Screening crystals of space group P-4m2 for a chosen minimum direct gap

I looked among 9 crystals of space group P-4m2 for a minimum direct gap of 0.313 eV, within 0.070 eV. The minimum direct gap was calculated for one candidate after another, with PBEsol in CP2K. Values of the volume per atom from earlier calculations are available for all candidates. They are listed here.

| candidate | volume per atom (Å³) |
|---|---|
| MgZnTe2 | 31.469 |
| MgZnSe2 | 24.807 |
| ZnCdSe2 | 25.485 |
| MgZnO2 | 12.068 |
| MgZnS2 | 21.210 |
| YGaN2 | 14.619 |
| YNbO4 | 11.326 |
| Cd2TeSe | 31.629 |
| ScZnInC2 | 15.167 |

I relied on a trend seen in earlier results for crystals of space group P-4m2: where the volume per atom is larger, the minimum direct gap mostly falls.

The first candidate is MgZnO2, and its minimum direct gap comes out as 1.709 eV.

Since the result is too high, the next candidate has a larger volume per atom. I chose ZnCdSe2 (25.485 Å³), which gives 0.612 eV.

A straight line through the last two results puts the target at a volume per atom of about 29.142 Å³. Of the remaining candidates, MgZnTe2 comes nearest, at 31.469 Å³. It gives 1.318 eV.

The rule of thumb failed for MgZnTe2, whose result moved away from the target. The volume per atom is not the only factor, so I went on with the search. Since the result is too high, the next candidate has a larger volume per atom. I chose Cd2TeSe (31.629 Å³), which gives 0.300 eV.

This crystal meets the target of 0.313 eV, and I ended the search here.